### Tuning the formation energy of GaIn3As3P (Pm) by varying the share of In replaced by Al

The aim was a formation energy of -0.398 eV/atom for GaIn3As3P (Pm), within 0.010 eV/atom, by varying the share of In replaced by Al. Calculations used PBEsol in Quantum ESPRESSO. Only 0, 33.3, 50, 83.3 and 100 % are available as settings for the runs.

At 0 %, the result is -0.219 eV/atom. Since the first run used an extreme setting and came out too high, the search could only continue in one direction. 50 % was next and gave -0.318 eV/atom. From a straight line through the last two results, the target lies at about 90 %. At 83.3 %, the closest setting, the value is -0.394 eV/atom. This meets the target within the tolerance. The search required three runs.